Using VASP with PBEsol, I went through 12 crystals that contain silicon one at a time to find one with an effective electron mass of 0.521 mₑ, within 0.020 mₑ.

The table lists the band gap of each candidate, known from previous calculations.

| candidate | structure | band gap (eV) |
|---|---|---|
| HfSi3O8 | C2 | 5.2 |
| ZrSi3GeSnN8 | R3m | 1.0 |
| Na2SiSnCO7 | P2_1/m | 3.2 |
| La4SiO8 | C2/m | 2.7 |
| Si5CN8 | F-43m | 2.0 |
| MgSiP2 | Pna2_1 | 1.7 |
| Si2GeN4 | R3m | 2.5 |
| Na2HgSiTeSe3 | Cm | 0.4 |
| SiSn2N4 | P2_1/m | 1.1 |
| GaAuSiSe4 | I-4 | 1.1 |
| K2Si2O5 | I4_1/a | 4.5 |
| Si3SnO8 | P2/m | 3.0 |

For crystals that contain silicon, previous results show the effective electron mass is mostly larger where the band gap is larger. We use this to pick the next candidate. Si3SnO8 goes first and comes out at 0.412 mₑ. The result is below the target, so the next candidate should have a larger band gap. K2Si2O5 has 4.5 eV and comes out at 0.516 mₑ. This result fits, so this crystal is the answer and the search ends.